We want the biaxial strain in the (0001) plane that brings the volume per atom of ZnS (P6_3mc) to 19.43 Å³, give or take 0.03 Å³. Calculations with Stillinger-Weber, run in LAMMPS, are used to find it. Only -2, -1, 0, +1 and +2 % are on offer as run settings.

A first calculation at 0 % comes out at 19.75 Å³. -1 % was chosen next because stretching a crystal usually gives it more volume and the last value was too high. It comes out at 19.59 Å³. Drawing a straight line through the last two points puts the target near -2.0 %. We run the nearest available setting, -2 %, and get 19.44 Å³. That is near enough to 19.43 Å³. Search finished after three runs.

For the record, every run described above, oldest first:

| strain (%) | volume per atom (Å³) |
|---|---|
| 0 | 19.75 |
| -1 | 19.59 |
| -2 | 19.44 |